Which of 10 crystals of space group P3m1 that contain silicon has an elastic constant C13 of 78 GPa, within 2 GPa? I calculated the elastic constant C13 with PET-OMat-S in UPET, one candidate at a time.

For each candidate, the formation energy is already known from earlier calculations. I collect these values in the following table.

| candidate | formation energy (eV/atom) |
|---|---|
| CoNi3SiGe | −0.34 |
| Zr2Si4Ge5C | 0.27 |
| HgSiPN | 0.13 |
| TiCoNiSi6 | −0.37 |
| Zr2TaSiC2 | −0.79 |
| Cu7SiGe | 0.00 |
| HfSiGe2 | 0.31 |
| ZrSi5C6 | −0.13 |
| Si5Ge5Sn2 | 0.08 |
| Si5C | 0.25 |

For crystals of space group P3m1 that contain silicon, earlier results indicate that a higher formation energy mostly goes with a smaller value of elastic constant C13, and I chose the candidates with this in mind. The first candidate is CoNi3SiGe, and its elastic constant C13 comes out as 105 GPa. The result lies above the target, so the next candidate was Cu7SiGe, with a higher formation energy of 0.00 eV/atom. Its result is 76 GPa. I therefore take this crystal as the answer to the search, after two runs in total.